Finding a chosen formation energy in one of the crystals of space group Cmm2

Search over 8 crystals of space group Cmm2. Target formation energy: -2.46 eV/atom within 0.06 eV/atom. Each candidate is a separate AM05 calculation in SIESTA. Table of mean nearest-neighbour distances, one per candidate, from earlier calculations:

| candidate | mean nearest-neighbour distance (Å) |
|---|---|
| Mg3CdSe2S2 | 2.52 |
| HfTiV2O8 | 1.89 |
| Mg3HgSe2S2 | 2.51 |
| HfTiV2Se8 | 2.45 |
| HfSi2GeO8 | 1.83 |
| Si2GeSnO8 | 1.83 |
| SiGeSn2O8 | 1.89 |
| ZrSi2GeO8 | 1.83 |

Known trend for crystals of space group Cmm2: mean nearest-neighbour distance and formation energy mostly rise together. The choice of candidates follows this.

Starting candidate: HfTiV2Se8, with -0.82 eV/atom. The value is too high, so the search moves to a smaller mean nearest-neighbour distance. HfSi2GeO8 has 1.83 Å, and its result is -2.48 eV/atom. The target was -2.46 eV/atom. This crystal meets it. No further candidates are needed.